Which of 10 crystals that contain carbon has an elastic constant C13 of 154 GPa, within 4 GPa? The elastic constant C13 is calculated for one candidate at a time, with PET-OMat-S in UPET.

For each candidate, the formation energy was calculated earlier. These values appear below.

| candidate | formation energy (eV/atom) |
|---|---|
| VSiSnC (P3m1) | 0.7466 |
| Ta3Al3C5 (P6_3/mmc) | -0.3307 |
| TiGe3C4 (P3m1) | 0.2748 |
| Nb3CN2 (I4/mmm) | -0.8256 |
| Nb2SnC (P6_3/mmc) | -0.4646 |
| HfSiC2 (P-4m2) | -0.0234 |
| TiAlMoC (P-3m1) | -0.4926 |
| HfVWC2 (R3m) | -0.4512 |
| ScGa3C3 (P-6m2) | 0.5951 |
| TiTa2WC2N2 (P3m1) | -0.5894 |

In crystals that contain carbon, the formation energy and the elastic constant C13 mostly move in opposite directions, as earlier results show. Those with a higher formation energy thus tend to have a lower elastic constant C13. This guided the search.

TiGe3C4 is calculated first. Its elastic constant C13 comes out as 68 GPa. The result is below the target. So the next candidate has a lower formation energy: TiTa2WC2N2, at -0.5894 eV/atom. It gives 227 GPa. By a linear estimate, the target lies at a formation energy of about -0.1926 eV/atom. The nearest candidate left is Ta3Al3C5 (-0.3307 eV/atom). It gives 136 GPa. A straight line through the last two results puts the target at a formation energy of about -0.3819 eV/atom. Of the remaining candidates, HfVWC2 comes nearest, with -0.4512 eV/atom. It gives 152 GPa. HfVWC2 meets the target with 152 GPa. The search took four runs.